### Choosing the biaxial strain in the (001) plane that gives VPt2Si3 (Pmc2_1) its target in-plane stress

Find the biaxial strain in the (001) plane that brings the in-plane stress of VPt2Si3 (Pmc2_1) to 3.709 GPa within 0.900 GPa. Calculations use PBEsol in VASP 6.6.1. The available settings are -2.4, -1.2, +1.2 and +2.4 %. Runs cannot be performed anywhere else.

Run 1 at -2.4 %: -9.572 GPa. The current result is too low. Given that more stretching needs more tensile stress, -1.2 % is the sensible next choice, and it yields -4.571 GPa. Linearly, the target would lie at about +0.8 %. The closest setting available is +1.2 %. It gives 4.141 GPa. That is close enough to the target, so we stop here.